# The uniaxial stress of Au3Pd (I4/mmm) as a function of the strain along [001] under uniaxial stress

Calculations with PET-OMat-S in UPET 0.3.1 are used to find a strain along [001] under uniaxial stress for Au3Pd (I4/mmm). At that setting, the uniaxial stress should equal 0.422 GPa within 0.060 GPa. Only the settings -1.5, -0.75, +0.75 and +1.5 % can be computed. Values between them are not available.

The search starts at +0.75 %, which gives 0.257 GPa.

So far the result is too low. It is known that more stretching needs more tensile stress. The search therefore moves to +1.5 %. The value there is 0.534 GPa.

Neither +0.75 % nor +1.5 % gives a result within the tolerance, although the target of 0.422 GPa lies between them. No other setting lies in between. The closest result is 0.534 GPa, from +1.5 %. A straight line between the two points meets the target near +1.20 %.